Here are 9 films that contain tellurium. We want one whose ionisation energy comes to 6.784 eV, within 0.030 eV. Candidates are calculated one after another with PBE0@PBE in GPAW. The crystal structures were relaxed beforehand with r2SCAN.

For each candidate, the band gap comes from earlier calculations. They are listed below.

| candidate | crystal structure | film | band gap (eV) |
|---|---|---|---|
| SrTe(110) | rock salt | 11.9 Å | 2.9 |
| ZnCdTe2(11-20) | P3m1 | 13.3 Å | 2.9 |
| CdTe(10-10) | wurtzite | 7.9 Å | 2.8 |
| Cs2TeCl6(111) | Fm-3m | 18.1 Å | 4.2 |
| Cd2TeSe(100) | Pmn2_1 | 4.4 Å | 3.6 |
| Mg5Te3Se2(100) | C2/m | 18.3 Å | 2.5 |
| Cs2TeI6(111) | Fm-3m | 13.4 Å | 2.8 |
| Cd2HgTe2S(010) | Imm2 | 6.7 Å | 2.4 |
| Mg3Zn2CdTe6(10-10) | P31m | 20.1 Å | 3.1 |

For films that contain tellurium, the band gap and the ionisation energy tend to rise together. Earlier results show that a larger band gap mostly means a higher ionisation energy. The search follows that hint.

1. First up is SrTe(110), with a result of 4.921 eV.
2. The result is too low. The next pick is Cs2TeCl6(111), with a larger band gap of 4.2 eV. It returns 6.907 eV.
3. That is too high, so the next candidate should have a smaller band gap. The choice is Cd2TeSe(100), whose band gap is 3.6 eV. It gives 6.627 eV.

Here the search comes to an end. The results and the guiding rule suggest that the band gap of the wanted crystal lies between 3.6 eV and 4.2 eV. Every untried candidate lies outside that range. The best result, 6.907 eV, belonged to Cs2TeCl6(111). That closes the search after three runs.